# Selecting from crystals that contain indium by band gap

Among 9 crystals that contain indium, one with a band gap of 1.6 eV, within 0.1 eV, is sought. The band gap is obtained with r2SCAN in GPAW, one candidate per run. Earlier calculations give the formation energy for every candidate, as shown in the following table.

```
candidate             formation energy (eV/atom)
InCuSeS (I2_12_12_1)                      -0.606
InAg3 (P-3m1)                              0.029
GaInSb2 (R-3m)                             0.007
In2SeS (Pmn2_1)                           -0.679
AlIn5P6 (Cm)                              -0.440
YSc2InN4 (Cmmm)                           -1.505
Al5In3As4P4 (P1)                          -0.563
InAuSb (Amm2)                             -0.099
InCuO (Cmme)                              -0.519
```

The candidates are crystals that contain indium. For such crystals that contain indium, earlier results link a higher formation energy with a smaller band gap in most cases. The choice relies on this link.

Starting with GaInSb2, the result is 0.0 eV.

To bring the value up, In2SeS is calculated next, with a lower formation energy of -0.679 eV/atom. It yields 1.6 eV.

The value falls inside the tolerance. This is the crystal the search was for.